This page records a search among 14 crystals of space group P3m1 for an effective hole mass of 0.30 mₑ, within 0.02 mₑ. Each candidate is calculated in turn with GLLB-SC in GPAW 26.7.0. The calculations were done on structures that had previously been relaxed with PBEsol. From earlier calculations, the following values of band gap are available for the candidates:

| candidate | band gap (eV) |
|---|---|
| ZnPbSe2 | 1.3 |
| MgCd2S3 | 3.1 |
| GaB2PN2 | 1.1 |
| Mg2HgS3 | 2.4 |
| MgCdHgSe3 | 1.0 |
| MgZnCd2S4 | 3.0 |
| Pb2SeS | 2.1 |
| Al2GaP3 | 2.7 |
| Mg3CdSeS3 | 4.0 |
| Al3InN4 | 2.7 |
| ZnHgSeS | 1.0 |
| Be5CdSe6 | 2.6 |
| Cd6SeS5 | 1.9 |
| Mg3HgSeS3 | 2.6 |

Previous calculations on crystals of space group P3m1 mostly show a larger effective hole mass for those with a larger band gap. The search was guided accordingly.

The first candidate is MgCd2S3, for which 0.53 mₑ is obtained. Since the value is too high, a smaller band gap is looked for. Pb2SeS (2.1 eV) is chosen and gives 0.31 mₑ. Since the result lies within the tolerance of the target, the search among the crystals is ended here, after two runs.